Search over share of Pb replaced by Sn for a set Debye temperature of PbS (rock salt)

At what share of Pb replaced by Sn does the Debye temperature of PbS (rock salt) reach 259 K, within 3 K? To be settled by PBEsol calculations in the unnamed code. The available settings are 0, 25, 50, 75 and 100 %. No runs are possible between or beyond them.

Began at 50 % and got 252 K. Result below target, direction not yet known. A further run at 0 % gives 229 K. From a linear estimate the target lies at about 65 %. The run at 75 %, as near as is available, gives 267 K. Between 50 % and 75 % there is no further setting, and the target of 259 K sits between them. Neither result is within tolerance. Nearest: 50 %, giving 252 K. Interpolating linearly gives about 62 %.